The task is to find the pressure at which Sb (bcc) has a lattice parameter a of 3.71 Å, to within 0.01 Å. The answer is sought through r2SCAN calculations in VASP 6.6.1. Only the settings 0, 1, 2 and 4 GPa may be used for the runs.

At 0 GPa, the starting point, the result is 3.77 Å. It is known that pressure usually shortens the lattice parameters. With the current value too high, the appropriate next setting is therefore 1 GPa, giving 3.75 Å. The previous step moved towards the target without reaching it. Continuing to 2 GPa yields 3.74 Å. Drawing a straight line through the two latest results gives roughly 5.0 GPa. The run is made at 4 GPa, the nearest available, and returns 3.71 Å. This falls within the tolerance of the target, so the search ends.

For reference, the runs are set out below in the order in which they were made.

| pressure (GPa) | a (Å) |
|---|---|
| 0 | 3.77 |
| 1 | 3.75 |
| 2 | 3.74 |
| 4 | 3.71 |